### Which of the films that contain zinc comes closest to a target band gap

Which of these 9 films that contain zinc has a band gap of 1.2 eV, give or take 0.1 eV? One candidate at a time, PBE calculations in Quantum ESPRESSO 7.5 answer that. Here is the mean nearest-neighbour distance for each candidate, taken from earlier calculations:

| candidate | crystal structure | film | mean nearest-neighbour distance (Å) |
|---|---|---|---|
| Zn4TeSe2S(11-20) | P3m1 | 6.1 Å | 2.4072 |
| ZnAs(001) | Pbca | 7.6 Å | 2.4547 |
| Mg3ZnO4(11-20) | R-3m | 6.0 Å | 2.0083 |
| CaZnCd(010) | Ima2 | 12.0 Å | 2.8508 |
| ZnCd2Te3(11-20) | P3m1 | 6.8 Å | 2.7329 |
| ZnS(11-20) | wurtzite | 3.8 Å | 2.2683 |
| ZnHg4Se5(11-20) | R3m | 6.5 Å | 2.5868 |
| MgZn4Se4S(11-20) | R3m | 4.0 Å | 2.3751 |
| Mn2ZnAl(110) | P4/mmm | 7.7 Å | 2.6082 |

To pick the next candidate, it helps that earlier results for films that contain zinc show the band gap mostly falling as the mean nearest-neighbour distance rises: a larger mean nearest-neighbour distance tends to mean a smaller band gap.

Starting with Zn4TeSe2S(11-20), the result is 2.1 eV. Since the result is above the target, I picked ZnCd2Te3(11-20), with a larger mean nearest-neighbour distance of 2.7329 Å, and got 1.5 eV. With the last result too high, CaZnCd(010) follows (mean nearest-neighbour distance 2.8508 Å, which is larger), and it gives 0.0 eV. After three runs, I have to report no hit. The guiding rule, together with what the runs gave, puts the mean nearest-neighbour distance of the wanted crystal between 2.7329 Å and 2.8508 Å, with 1.2 eV as the aim. No candidate left untried falls there. Nearest was ZnCd2Te3(11-20), with 1.5 eV.